The biaxial strain in the (100) plane at which LiNiO2 (C2/m) has the wanted Fermi velocity

The question is which biaxial strain in the (100) plane gives LiNiO2 (C2/m) a Fermi velocity of 1.469 ×10⁵ m/s, to within 0.009 ×10⁵ m/s. I answered it with PBEsol calculations in Quantum ESPRESSO. Runs are only available at 0, +1.5, +3 and +4.5 %.

Starting at 0 %: 1.446 ×10⁵ m/s. +3 % comes next, because the first run sat at the limit of the settings and fell short, leaving only one side. It gives 1.613 ×10⁵ m/s. The target is bracketed by 0 % and +3 %. At +1.5 %, between them, the result is 1.469 ×10⁵ m/s. That is close enough, so the search stops after three runs.